Searching point defects in crystals that contain aluminium for a wanted substitution energy

We looked for a crystal among 12 point defects in crystals that contain aluminium whose substitution energy is 2.446 eV, with a tolerance of 0.200 eV. Each candidate was calculated in turn with SevenNet-l3i5 in SevenNet 0.13.0.

From earlier calculations we already know the change in volume per atom for every candidate. These values are shown here:

<table>
<tr><th>candidate</th><th>crystal structure</th><th>defect</th><th>change in volume (%)</th></tr>
<tr><td>Al3InN4</td><td>P-43m</td><td>Zn-doped, cell of 32 atoms</td><td>-1.2</td></tr>
<tr><td>AlBN2</td><td>P-4m2</td><td>Pb-doped, cell of 32 atoms</td><td>4.0</td></tr>
<tr><td>AlTlF4</td><td>I4/mcm</td><td>Ge-doped, cell of 24 atoms</td><td>4.6</td></tr>
<tr><td>VAl3</td><td>I4/mmm</td><td>Si-doped, cell of 36 atoms</td><td>-0.7</td></tr>
<tr><td>Al2O3</td><td>R-3c</td><td>Ge-doped, cell of 40 atoms</td><td>1.8</td></tr>
<tr><td>Zn3Al2SnO8</td><td>Cm</td><td>Si-doped, cell of 28 atoms</td><td>-0.5</td></tr>
<tr><td>Al3GaO6</td><td>R3</td><td>N-doped, cell of 40 atoms</td><td>0.7</td></tr>
<tr><td>Cr4AlCuS8</td><td>F-43m</td><td>Mn-doped, cell of 28 atoms</td><td>0.4</td></tr>
<tr><td>Al7Ga</td><td>Cmmm</td><td>Si-doped, cell of 32 atoms</td><td>-0.8</td></tr>
<tr><td>Al2Ga4SbAs5</td><td>P3m1</td><td>Ge-doped, cell of 36 atoms</td><td>0.4</td></tr>
<tr><td>AlGaIn2O6</td><td>P-6m2</td><td>Sn-doped, cell of 30 atoms</td><td>0.5</td></tr>
<tr><td>AlInP2</td><td>R3m</td><td>Zn-doped, cell of 28 atoms</td><td>-1.8</td></tr>
</table>

Our choice was guided by earlier results for point defects in crystals that contain aluminium, where those with a larger change in volume per atom mostly also have a higher substitution energy. For Si-doped VAl3, our first candidate, we get a substitution energy of -0.119 eV. That falls short of the target. Moving to a larger change in volume per atom, we tried Ge-doped Al2O3 at 1.8 %, which gives 5.676 eV. The result is too high. Mn-doped Cr4AlCuS8, with a change in volume per atom of 0.4 %, is a candidate with a smaller change in volume per atom, and it gives 0.577 eV. Drawing a straight line through the two latest results, we expect the target near a change in volume per atom of 0.9 %. The closest remaining candidate is N-doped Al3GaO6 at 0.7 %, which gives 5.365 eV. The value is above the target, so we picked Sn-doped AlGaIn2O6, which has a smaller change in volume per atom (0.5 %). Its result is 0.738 eV. In the end the search came up empty. To hit 2.446 eV, we would need a crystal whose change in volume per atom is between 0.5 % and 0.7 %, going by the trend in our results and the rule we followed. There is no untried candidate in that range, so we stopped after five runs. The closest value we saw was 0.738 eV, for Sn-doped AlGaIn2O6.